## Finding the pressure that gives V2CdO6 (Fm-3m) a chosen change in volume per atom

Which pressure gives V2CdO6 (Fm-3m) a change in volume per atom of -6.389 %, within 0.300 %? Runs with PBE in GPAW 26.7.0 settle it. Runs are possible only at the following settings: 5, 10, 15 and 20 GPa.

First run: 5 GPa, result -2.448 %.

Starting at the extreme setting left a value that is too high. Every remaining setting lies on one side. The next run uses 15 GPa and gives -6.545 %.

This is within the tolerance of the target, so the search ends.

Interpolation puts the exact value of -6.389 % at about 14.62 GPa.